Which shear strain between [11-20] and [1-100] brings NiS (NiAs type) to the target minimum optical phonon frequency?

This part looks for the shear strain between [11-20] and [1-100] that gives NiS (NiAs type) a minimum optical phonon frequency of 76.72 cm⁻¹, within 0.90 cm⁻¹. All runs use PBE in the unnamed code. The settings we can compute are limited to 0, +1.2, +2.4 and +3.6 %.

Our first run is at +1.2 % and gives 81.89 cm⁻¹.

Too high so far. Since one run gives no direction, we add a run at +3.6 % and get 69.90 cm⁻¹.

From a straight line through the two latest points, the target should lie near +2.2 %. At +2.4 %, the nearest available setting, we get 76.29 cm⁻¹.

This meets the target of 76.72 cm⁻¹ within the tolerance, so no further runs are needed.